Target: a band gap of 0.61 eV for CdTe (zinc blende), within 0.01 eV. The shear strain between [001] and [110] is varied, and each run is calculated with PBEsol in VASP. Calculations are available only at 0, +1.5, +3 and +4.5 %.

The run at 0 % comes first and gives 0.64 eV.

With the value of the first run too high at the extreme setting, the search can proceed in one direction only. It continues with +3 %, giving 0.57 eV.

The last two runs, joined by a straight line, point to about +1.3 %. The nearest setting, +1.5 %, gives 0.61 eV.

With the target of 0.61 eV met within tolerance, no further run is needed. The search took three runs.